### Search over share of As replaced by Sb for a target band gap of Be2SiSnAs4 (I-4)

The aim was to find the share of As replaced by Sb at which the band gap of Be2SiSnAs4 (I-4) reached 0.220 eV, within 0.030 eV. Each run was an r2SCAN calculation in VASP. The calculations could be set up only at the following settings: 0, 25, 50, 75 and 100 %.

The starting point was 50 %, where the value came out as 0.404 eV. The value was above the target. With only one run the direction was unknown, so a second run followed at 25 %, giving 0.559 eV. A linear estimate from the last two runs put the target at about 80 %, so the next run was at 75 %, the closest setting available. It gave 0.309 eV. The straight line through the two latest points met the target at about 93 %. At 100 %, the nearest available setting, the result was 0.232 eV. The result matched the target of 0.220 eV within the tolerance, and no further runs were made.